### Isotropic strain as a means to set the band gap of Se (P3_121)

The target is a band gap of 0.95 eV ± 0.02 eV for Se (P3_121). The required isotropic strain is found from r2SCAN runs in the unnamed plane-wave code. Calculations are available only at -1.55, -1.42, -0.33, 0, +0.51, +0.71, +2.86, +4.95 and +5.55 %.

At −0.33 %, the result is 1.34 eV.

A second point is needed, as the value is too high and its trend unknown. At −1.42 %, it is 1.39 eV.

The direction was wrong. On the opposite side, at +0.51 %, the result is 1.30 eV.

Continuing beyond the last setting to +2.86 % gives 1.15 eV.

From a straight line through the last two points, the target lies near +5.99 %. The run at +5.55 %, closest to it, yields 0.96 eV.

This is within tolerance of the target, and no further runs are needed.